For AlN (zinc blende), the aim is to find the biaxial strain in the (001) plane at which the volume per atom becomes 10.423 Å³, within 0.010 Å³. This was done with PET-OMAD-S+D3(BJ), using UPET. Keep in mind that we can run it at -1.6, -0.8, 0, +0.8 and +1.6 %, and at no other setting.

I started at 0 %, which gave 10.312 Å³.

The value so far is too low. Since stretching a crystal usually gives it more volume, the next setting belongs on the side that corrects this, so I tried +1.6 %, which gives 10.453 Å³.

The results at 0 % and +1.6 % bracket the target, so the next run was at +0.8 %. It gave 10.385 Å³.

The closest result comes from +1.6 %, at 10.453 Å³, and it still lies outside the tolerance. The target of 10.423 Å³ sits between the results for +0.8 % and +1.6 %, two neighbouring settings, and a straight line between those results would reach it at about +1.25 %.

Here are all the runs described above, in the order I made them.

| strain (%) | volume per atom (Å³) |
|---|---|
| 0 | 10.312 |
| 1.6 | 10.453 |
| 0.8 | 10.385 |